The task is to find, among 12 crystals of space group Imma, one whose shear modulus is 38.74 GPa to within 2.00 GPa. Each candidate is calculated separately with SevenNet-0 in SevenNet 0.13.0. We begin from earlier calculations, which give the following mean nearest-neighbour distance for the candidates.

\begin{tabular}{lr}
\hline
candidate & mean nearest-neighbour distance (Å) \\
\hline
YMgIr & 2.80 \\
ZnCdGeO4 & 2.00 \\
ScAlO3 & 1.93 \\
Sn2BiSbO7 & 2.15 \\
AlGaO3 & 1.86 \\
LiCuPt & 2.61 \\
HfTaW & 2.85 \\
MgZnGeO4 & 1.89 \\
AlCuSnO4 & 1.98 \\
ZnCdSnO4 & 2.09 \\
SrCuPt & 2.89 \\
ZnCdSiO4 & 1.91 \\
\hline
\end{tabular}

Earlier results for crystals of space group Imma show that those with a larger mean nearest-neighbour distance mostly have a lower shear modulus. This guides the choice.

The first candidate is Sn2BiSbO7, with a shear modulus of 65.49 GPa.

To bring the value down, we pick a crystal whose mean nearest-neighbour distance is larger: LiCuPt, at 2.61 Å. The result is 39.03 GPa.

This is the crystal we were looking for, so the search ends here.